Setting the volume per atom of CaC2 (I4/mmm) by adjusting the biaxial strain in the (100) plane

The question here is at which biaxial strain in the (100) plane the volume per atom of CaC2 (I4/mmm) reaches 16.422 Å³, to within 0.030 Å³. We answer it with r2SCAN calculations in VASP. The runs are restricted to 0, +0.8, +1.6 and +2.4 %. No other settings can be used.

The search begins with a run at 0 %, giving 16.011 Å³.
As stretching a crystal usually gives it more volume, and the result so far is too low, +0.8 % is tried next. It yields 16.209 Å³.
Drawing a straight line through the last two results puts the target at roughly +1.66 %. We therefore run at +1.6 %, the closest setting available, and get 16.409 Å³.
This meets the target of 16.422 Å³ within the tolerance, so no further runs are needed.